For Ti3Ir3Si2Ge (P-6), the aim is a volume per atom of 14.492 Å³ within 0.030 Å³. The biaxial strain in the (0001) plane is varied, and each setting is calculated with PBEsol in VASP. The available settings for this search are -2, -1, 0, +1 and +2 %, so the answer has to be taken from these alone.

The first run, at +1 %, gives 14.647 Å³.

Because stretching a crystal usually gives it more volume, a result that is too high tells us which side of the range to try next. We therefore choose 0 % and obtain 14.486 Å³. The result is close enough to the target of 14.492 Å³, and the search stops after two runs.